The aim is to find, among 11 crystals of four elements, one with an effective electron mass of 0.763 mₑ to within 0.040 mₑ. Candidates are calculated one after another using vdW-DF-cx in VASP. The crystal structures were relaxed beforehand with r2SCAN. The following table lists the minimum direct gap of each candidate, known from earlier calculations.

```json
[
  {"candidate": "SrCa2P2O8", "structure": "R-3m", "minimum direct gap (eV)": 5.50},
  {"candidate": "Zn2AlAgTe4", "structure": "I-42m", "minimum direct gap (eV)": 1.02},
  {"candidate": "YScIn2N4", "structure": "Cm", "minimum direct gap (eV)": 1.22},
  {"candidate": "LaYAl2O6", "structure": "Imm2", "minimum direct gap (eV)": 4.10},
  {"candidate": "Ca2AlAgTe4", "structure": "I-42m", "minimum direct gap (eV)": 1.76},
  {"candidate": "LaYAl2O6", "structure": "R32", "minimum direct gap (eV)": 4.52},
  {"candidate": "AlCd2AgSe4", "structure": "I-42m", "minimum direct gap (eV)": 0.74},
  {"candidate": "BaCaTi2O6", "structure": "Fm-3m", "minimum direct gap (eV)": 1.81},
  {"candidate": "Ca3HfGeO7", "structure": "I4mm", "minimum direct gap (eV)": 3.44},
  {"candidate": "Ba3HfGeO7", "structure": "I4mm", "minimum direct gap (eV)": 2.82},
  {"candidate": "CaAl2SnO6", "structure": "R32", "minimum direct gap (eV)": 1.22}
]
```

For crystals of four elements, earlier results indicate that the effective electron mass is mostly larger where the minimum direct gap is larger. This trend guides the choice. Calculation begins with BaCaTi2O6, which gives 0.567 mₑ. The value is below the target. Moving to a larger minimum direct gap, the search turns to Ba3HfGeO7 (2.82 eV), which gives 0.604 mₑ. Because the last result is too low, Ca3HfGeO7 is chosen next for its larger minimum direct gap, 3.44 eV. It yields 0.527 mₑ. With Ca3HfGeO7, the value moves away from the target despite the rule of thumb, so the minimum direct gap cannot be all that counts. The search proceeds. A larger minimum direct gap is needed after this low result, and LaYAl2O6 (Imm2), at 4.10 eV, is calculated next, giving 0.783 mₑ. With this value inside the tolerance, the search is complete after four runs.